The task is to find, among 12 crystals of space group I4mm, a crystal with a density of 7.760 g/cm³. The tolerance is 0.100 g/cm³. The calculations use r2SCAN in the unnamed plane-wave code, one candidate at a time. The mean atomic mass of all candidates is already available. It is listed below.

| candidate | mean atomic mass (u) |
|---|---|
| YSc2In3N6 | 50.6 |
| La4SnPb3O4 | 113.3 |
| SrNiGe3 | 72.8 |
| Sr3ZrRuO7 | 47.3 |
| LaAl3Pd | 65.3 |
| KLaRuO4 | 49.0 |
| Zr4Ti4Ag3Hg | 90.0 |
| NbVMo | 79.9 |
| BaSrTi2O6 | 41.7 |
| SrCdOsO4 | 64.9 |
| SrZnRuO4 | 45.4 |
| BaAl3Cu | 56.4 |

Earlier results for crystals of space group I4mm help here. In them, mean atomic mass and density mostly increase together. The choice of candidate follows from this. The first candidate is LaAl3Pd. Its density comes out at 5.299 g/cm³. Since the result is too low, the next candidate has a higher mean atomic mass. It is Zr4Ti4Ag3Hg, whose mean atomic mass is 90.0 u. The calculation gives 7.712 g/cm³. This value is close enough to 7.760 g/cm³. The search is complete after two runs.